For AlAgS2 (P3m1), I want the share of Al replaced by Ga that puts the Young's modulus at 92.9 GPa, within 1.0 GPa. The runs use PBEsol in VASP 6.6.1. The available settings are 0, 33.3, 66.7 and 100 %, and I have no runs between them.

At 66.7 %, the first result is 78.7 GPa. As the value is too low and one run leaves the direction open, my second run is at 33.3 %, with 87.4 GPa. A straight line through the last two runs reaches the target at about 12 %. The nearest available setting is 0 %, which gives 93.5 GPa. This result is within the tolerance, which ends the search after three runs.